Runs with LDA in the unnamed code determine at which strain along [100] under uniaxial stress the maximum zone-centre phonon frequency without LO shift of Al2GaInN4 (I-4) comes to 725.8 cm⁻¹, within 0.6 cm⁻¹. Results can be obtained for -2.4, -1.2, 0, +1.2 and +2.4 %, but not for intermediate or other settings.

Starting at 0 %, the result is 720.8 cm⁻¹. This is too low, and one run does not show which way to go. A second run at -1.2 % gives 723.5 cm⁻¹. A straight line through the last two runs reaches the target at about -2.2 %. The nearest available setting, -2.4 %, gives 725.8 cm⁻¹. The result meets the target of 725.8 cm⁻¹ within tolerance, so the search stops here, after three runs.